Calculations with LDA in GPAW are used to search 11 films with (010) faces for an electron affinity of 3.982 eV, within 0.090 eV. One candidate is calculated at a time. Prior to these calculations, all structures were relaxed with r2SCAN.

For each candidate, the band gap is already known from previous calculations and is listed below.

```
candidate,crystal structure,film,band gap (eV)
LiGaO2(010),Pna2_1,9.6 Å,2.81
MgZn2CdS4(010),Cm,3.9 Å,2.98
Al2GaAsP2(010),Imm2,9.8 Å,0.83
PbCl2(010),Pnma,9.0 Å,3.35
ZrHfO4(010),Pmmn,5.4 Å,2.37
AlGa2B3N6(010),Cm,4.3 Å,0.58
Al3Ga2P5(010),Cm,5.8 Å,0.44
GaIn2AsP2(010),Cc,18.5 Å,0.78
Al2Ga2AsP3(010),Cm,9.8 Å,0.91
PbF2(010),Pnma,5.8 Å,4.23
ZrGeO4(010),P2_1/c,4.7 Å,2.75
```

The selection relies on a trend seen in earlier results for films with (010) faces: those with a larger band gap mostly have a smaller electron affinity. A first calculation, for ZrGeO4(010), gives 5.075 eV. The result lies above the target, so PbF2(010) is taken next because of its larger band gap of 4.23 eV. It gives 1.866 eV. The linear estimate based on the last two results corresponds to a band gap of approximately 3.25 eV. The next candidate is therefore PbCl2(010), with 3.35 eV, which gives 3.951 eV. The search is therefore complete, with this crystal as the result after three runs.